For Si3GeO8 (C2), which biaxial strain in the (001) plane brings the minimum direct gap to 4.360 eV, give or take 0.008 eV? We find out by running PBE in Quantum ESPRESSO. Only the settings 0, +1.5, +3 and +4.5 % can actually be computed here.

A first run at 0 % comes out at 4.514 eV. We started at the edge of the range and landed too high. From here the search can only go one way, so we try +1.5 %. This gives 4.466 eV. Drawing a straight line through the last two results, we expect the target at about +4.8 %. At +4.5 %, the nearest setting we can use, the result is 4.358 eV. That meets the target, so we stop after three runs.